The aim is to find, among 10 sheets that contain molybdenum, one with an ionisation energy of 5.4 eV (tolerance 0.1 eV). Candidates are calculated one by one using LDA in CP2K.

Earlier calculations give the following values of mean nearest-neighbour distance for the candidates:

| candidate | form | mean nearest-neighbour distance (Å) |
|---|---|---|
| MoTe2 | turned 180°, Te over a hollow | 2.707 |
| Mo3Se2S4 | single layer | 2.410 |
| MoSeS | 2 layers | 2.429 |
| MoS3 | single layer | 2.184 |
| MoTeSe | single layer | 2.582 |
| CdMoSeO6 | single layer | 1.813 |
| MoO3 | single layer | 1.768 |
| MoSe2 | 3 layers | 2.510 |
| MoS2 | 2 layers | 2.386 |
| Mo2Te3Se | 2 layers | 2.611 |

Earlier results for sheets that contain molybdenum show that those with a larger mean nearest-neighbour distance mostly have a lower ionisation energy, and this guided the choice of candidates.

The first candidate is MoTe2, with an ionisation energy of 5.1 eV. With the result too low, the next choice is MoTeSe, which has a smaller mean nearest-neighbour distance (2.582 Å). The calculation gives 5.2 eV. Taking the last two results as points on a straight line places the target at a mean nearest-neighbour distance near 2.332 Å. With 2.386 Å, MoS2 is the nearest remaining candidate. It gives 5.4 eV. As this is close enough to the target of 5.4 eV, no further crystals were examined.